The biaxial strain in the (0001) plane at which GaCuO2 (P6_3/mmc) reaches a chosen density

We look for the biaxial strain in the (0001) plane that brings the density of GaCuO2 (P6_3/mmc) to 6.391 g/cm³, allowing a deviation of 0.010 g/cm³. The runs are PET-MAD-S 1.6 calculations carried out in UPET. Calculations are available only at -1, 0, +1 and +2 %, so the answer has to be chosen from among these settings.

The search opens with a run at 0 %, which gives 6.292 g/cm³. As the value we have is too low, we use the fact that stretching a crystal usually lowers its density to decide where to go next. This points to -1 %, for which the calculation gives 6.394 g/cm³. With this result inside the tolerance, the search is finished.